Which thickness of a film with (110) faces gives BN (zinc blende) an ionisation energy of 7.062 eV, within 0.010 eV? Each run is an LDA calculation in CP2K 2026.2. All geometries come from a prior relaxation with PBE. Runs are limited to 5.1, 9, 12.8 and 16.7 Å.

The first run, at 5.1 Å, gives 6.848 eV.
First run at an extreme setting: the value is too low. All remaining settings lie on one side of it. Next is 9 Å, with a result of 7.015 eV.
Right direction, not far enough. Next at 16.7 Å: 7.095 eV.
The results at 9 Å and 16.7 Å lie on either side of the target. 12.8 Å lies between them and gives 7.068 eV.
This is within the tolerance, so the search ends.

All runs described above are listed below in the order in which they were made.

```
thickness (Å)  ionisation energy (eV)
5.1                             6.848
9                               7.015
16.7                            7.095
12.8                            7.068
```